Which biaxial strain in the (001) plane brings the volume per atom of Zr2TiSiO8 (I-4m2) to 11.979 Å³, within 0.030 Å³? Calculations with PBE, carried out in VASP, settle this. The settings open to calculation are -2, -1, 0, +1 and +2 %.

The search starts at 0 %, where the value is 11.886 Å³.

At this stage the value is too low. Because stretching a crystal usually gives it more volume, the search moves to +2 %. The result is 12.213 Å³.

The last two runs define a straight line. It meets the target at roughly +0.6 %, so the next run is at +1 %. The value is 12.046 Å³.

No available setting meets the target of 11.979 Å³. The two neighbouring settings 0 % and +1 % give results on either side of it. Both miss the tolerance. The nearest result is that of +1 %, which gives 12.046 Å³. Linear interpolation places the target at about +0.6 %.